**Finding a crystal with a given band gap among crystals that contain fluorine**

Among 10 crystals that contain fluorine, which one has a band gap close to 4.24 eV? We accept anything within 0.10 eV. Each run is a revPBE+D3 calculation in SIESTA 5.4.2.

The table below lists the volume per atom for each candidate. These values come from earlier calculations.

```
candidate	structure	volume per atom (Å³)
RbCdF3	cubic perovskite	18.622
Cd3Br2Cl2F2	Fmmm	29.832
HgF2	fluorite	14.305
BiF3	Fm-3m	12.256
ZnF2	Pbcn	11.603
BiF3	P6_3/mmc	13.530
CsSbF6	R-3	19.184
CsRbCd2F6	Fm-3m	19.097
CsCdF3	cubic perovskite	19.500
MgF2	Pbcn	11.358
```

Among crystals that contain fluorine, earlier results link the two properties. A larger volume per atom mostly comes with a smaller band gap. That guides the next choice. Take CsRbCd2F6 first. It gives 3.38 eV. Below target. We go to HgF2, with its smaller volume per atom of 14.305 Å³, and get 1.41 eV. With HgF2, we got further from the target. The rule of thumb did not hold here. The volume per atom clearly is not the whole story. We fell short. So we pick MgF2, which has a smaller volume per atom of 11.358 Å³. The result is 7.05 eV. A linear estimate from the last two points says the volume per atom should be about 12.826 Å³. The closest remaining candidate is BiF3 (Fm-3m), with 12.256 Å³. Its result is 3.78 eV. The result is too low, so the next volume per atom should be smaller. ZnF2 has 11.603 Å³. It gives 4.25 eV. This is close enough to 4.24 eV. So this crystal is the one we wanted.